Crystals that contain gallium screened for a target band gap

We look for a crystal with a band gap of 1.43 eV, within 0.20 eV, among 15 crystals that contain gallium. Candidates are calculated one at a time with HSEsol, using the unnamed code. All calculations used structures that had been relaxed beforehand with PBEsol. Each candidate's mean atomic mass is already available and is shown in the table below.

\begin{tabular}{lr}
\hline
candidate & mean atomic mass (u) \\
\hline
GaBAs2 (R3m) & 57.6 \\
AlGa2Sb2As (P3m1) & 80.8 \\
AlGa2In3N6 (P31m) & 49.6 \\
Al3GaSbAs2P (Cm) & 56.7 \\
LaYGa2O6 (P4/mmm) & 46.3 \\
YGaN2 (P4/mmm) & 46.7 \\
Al2Ga3Sb5 (R3m) & 87.2 \\
AlGaHgSe4 (I-4) & 87.6 \\
GaAlP2 (R3m) & 39.7 \\
Y4AlGaIn4N10 (Pm) & 52.6 \\
AlGa2N3 (P3m1) & 34.7 \\
AlGaInSb3 (P3m1) & 96.1 \\
AlGaO3 (C2/m) & 28.9 \\
Ga2PN (P3m1) & 46.1 \\
ScAl3Ga2N6 (Cm) & 29.1 \\
\hline
\end{tabular}

Since earlier results for crystals that contain gallium mostly pair a higher mean atomic mass with a smaller band gap, the mean atomic mass of each candidate serves as a guide to its band gap.

We start with AlGa2In3N6, which gives 1.64 eV. This is too high, so the next candidate has a higher mean atomic mass: Al3GaSbAs2P, whose mean atomic mass is 56.7 u. It gives 1.40 eV. This crystal meets the requirement, and the search ends here.